At which biaxial strain in its plane does the mean nearest-neighbour distance of CdSn5O6 (single layer) reach 2.1645 Å, within 0.0005 Å? We answer this with PBEsol calculations in VASP. Runs can be performed at -1.6, -0.8, 0, +0.8 and +1.6 %, but not at any intermediate setting.

The first calculation, at 0 %, yields 2.1684 Å.

The value we have is too high, and stretching a crystal usually moves its atoms apart. This places the next run at −0.8 %, which returns 2.1662 Å.

A straight line through the last two runs reaches the target at about −1.42 %. The nearest available setting, −1.6 %, gives 2.1642 Å.

The result falls within the tolerance, and no further runs are needed.